For CuAg2Sn (P3m1), we look for the pressure giving a lattice parameter a of 2.9783 Å, accepting results within 0.0040 Å. The calculations use PBEsol in VASP. Calculations can be carried out only at 0, 2.5, 5 and 7.5 GPa, so any answer is restricted to these settings.

We start at 2.5 GPa, which gives 3.0065 Å. At this point the result is too high. It is known that pressure usually shortens the lattice parameters, so the search moves to 7.5 GPa, obtaining 2.9592 Å. Drawing a straight line through the two most recent points suggests about 5.5 GPa. The closest setting that can be used is 5 GPa, yielding 2.9811 Å. This lies within the tolerance, so the search ends.